### Finding the pressure that gives LaAl2BiO6 (P4_2/mcm) a target lattice parameter a

A lattice parameter a of 5.2142 Å, within 0.0060 Å, is targeted for LaAl2BiO6 (P4_2/mcm) by varying the pressure. All runs were made in the unnamed plane-wave code with PBEsol. Only a fixed set of settings can be used for the runs, namely 0, 4, 8, 12 and 16 GPa.

Starting at 0 GPa, the result is 5.3087 Å. The value so far is too high. Since pressure usually shortens the lattice parameters, the next run uses 8 GPa, which gives 5.2420 Å. From a straight line through the two most recent results, the target should be met near 11.3 GPa. The run was made at 12 GPa, the nearest possible setting, giving 5.2130 Å. The result is close enough to the target of 5.2142 Å, and three runs were needed in total.